Among 12 crystals of space group P1 that contain phosphorus, we look for one whose density lies within 0.1 g/cm³ of 5.5 g/cm³. The calculations use VASP 6.6.1 at the PBEsol level, one candidate at a time. The table below gives the known mean atomic mass of every candidate.

| candidate | mean atomic mass (u) |
|---|---|
| In5SbAs3P | 95.2 |
| Al4B4Sb2AsP5 | 39.0 |
| Cd4AsPCl2 | 78.3 |
| Cs3P2Br4Cl5 | 68.4 |
| Al2Ga4PN5 | 36.2 |
| Ga3In3As5P | 79.9 |
| Zn2Si2SbAsP2 | 55.7 |
| Al2GaAs2P | 50.8 |
| AlGa4InAs3P3 | 61.5 |
| AlIn3Bi2P2 | 106.4 |
| LiZnPTe3Se | 80.7 |
| Hg2GeSnBi3P | 156.3 |

The search draws on a trend seen in earlier results for crystals of space group P1 that contain phosphorus, where a higher mean atomic mass mostly comes with a higher density.

We begin with AlIn3Bi2P2, which gives 6.0 g/cm³. The result lies above the target. We therefore move to a lower mean atomic mass and try LiZnPTe3Se (80.7 u), which gives 4.7 g/cm³. The last two results, joined by a straight line, indicate a mean atomic mass of around 96.5 u. The closest candidate still available is In5SbAs3P (95.2 u). Its result is 5.5 g/cm³. This crystal meets the target of 5.5 g/cm³, which concludes the search after three runs.